Tuning the density of ZrHf2SnO8 (Cmmm) through the pressure

My goal was a density of 7.74 g/cm³ for ZrHf2SnO8 (Cmmm), within 0.01 g/cm³, by adjusting the pressure. I did the calculations in VASP 6.6.1 at the PBE level. Of all the settings, only 0, 1.5, 3 and 6 GPa are open to me for runs.

At 3 GPa, the first result was 7.63 g/cm³. The last result was too low, and since pressure raises the density, 6 GPa was the sensible next setting. That run gave 7.74 g/cm³. This meets the target of 7.74 g/cm³ within the tolerance, and I ended the search after two runs.